**SnS2 (R-3m) and strain along [1-100] under uniaxial stress: a step-by-step search for a wanted band gap**

In this example we want to find the strain along [1-100] under uniaxial stress at which the band gap of SnS2 (R-3m) comes to 2.05 eV, within 0.02 eV. We answer this with calculations using mTASK in VASP 6.6.1. The geometry of each crystal was taken from a previous relaxation, which used r2SCAN+D3(BJ) as its method. Only 0, +1.5, +3 and +4.5 % are available as settings for the runs, and any answer must be chosen from among them.

We begin with a first run at 0 %, which gives 2.44 eV. Since the first run sat at the edge of the available settings and its value was too high, all remaining candidates lie on one side. Of these, +1.5 % comes next, and it gives 2.31 eV.

The last two runs define a straight line that crosses the target at around +4.5 %. At +4.5 %, the closest setting to that, the result is 2.04 eV. The result lies within the tolerance, which means the search is finished. Reaching 2.05 eV took three runs.